# Share of B replaced by Ga and the longitudinal speed of sound of BP (zinc blende)

PBEsol calculations in VASP locate the share of B replaced by Ga that gives BP (zinc blende) a longitudinal speed of sound of 6.1 km/s, within 0.3 km/s. The available runs cover 0, 25, 50, 75 and 100 % and no settings in between.

A first calculation at 75 % returns 6.8 km/s. With the value too high and only one run done, we test 50 % to find the direction. It returns 7.7 km/s. The straight line through the two latest runs hits the target at about 94 %. We take 100 %, the nearest setting, and obtain 6.1 km/s. That result meets the tolerance, and the search ends after three runs.

The table below lists every run described above, in the order we made them.

<table>
<tr><th>share replaced (%)</th><th>longitudinal speed of sound (km/s)</th></tr>
<tr><td>75</td><td>6.8</td></tr>
<tr><td>50</td><td>7.7</td></tr>
<tr><td>100</td><td>6.1</td></tr>
</table>